The aim is to find which of 13 crystals that contain carbon has a minimum direct gap of 2.4 eV, within 0.4 eV. The minimum direct gap is calculated for one candidate at a time with DD-r2SCANH in VASP. The crystal structures had been relaxed with HSE06+D3 before these calculations.

For every candidate, the mean atomic mass is known beforehand, as shown below.

| candidate | structure | mean atomic mass (u) |
|---|---|---|
| SnH9C3Cl | P2_1/m | 14.23 |
| TeH5C5N3 | P-1 | 16.77 |
| CS2 | rutile | 25.38 |
| Se2C | P4_2/mnm | 56.65 |
| Te2C | rutile | 89.07 |
| CO2 | Cmce | 14.67 |
| CS2 | Pa-3 | 25.38 |
| H2C7S6 | P-1 | 18.56 |
| CO2 | Pbcn | 14.67 |
| Se2C | Pa-3 | 56.65 |
| Se2C | rutile | 56.65 |
| Se2C | Pnma | 56.65 |
| CS2 | Pnma | 25.38 |

The next candidate was chosen using a trend from earlier results for crystals that contain carbon: a higher mean atomic mass mostly goes with a smaller minimum direct gap.

We start with Se2C (P4_2/mnm), which gives a minimum direct gap of 4.6 eV. Because this is too high, we move to a higher mean atomic mass and calculate Te2C, whose mean atomic mass is 89.07 u. This gives 2.5 eV. This crystal is therefore the one the search was looking for.